## Matching a target formation energy within crystals of space group R-3m

The search looks among 9 crystals of space group R-3m for one with a formation energy of 0.455 eV/atom, to within 0.080 eV/atom. Candidates are calculated one after the other with PBE+U in VASP 6.6.1.

The candidates and their known mean atomic mass are as follows:

| candidate | mean atomic mass (u) |
|---|---|
| EuEr4Zn15 | 90.08 |
| Li4Mn3O8 | 21.37 |
| Li2Ni3ReO8 | 36.01 |
| Gd2Ti6Fe8Ge3 | 66.65 |
| TaCr3Tl2O8 | 62.41 |
| Ba4CrW2O12 | 61.10 |
| Gd2Tb2Fe3C6 | 67.07 |
| Eu2Al6AgSi4 | 52.77 |
| Na4Co3BiO8 | 37.86 |

The choice is guided by a trend seen in earlier results for crystals of space group R-3m: those with a higher mean atomic mass mostly show a higher formation energy.

Starting with Li2Ni3ReO8, the formation energy comes out at −1.670 eV/atom. Since the value is too low, the search turns to a higher mean atomic mass, choosing Gd2Tb2Fe3C6 (67.07 u). It gives 0.504 eV/atom. Since the value is within the tolerance, this crystal is the answer, and no further crystals need to be checked.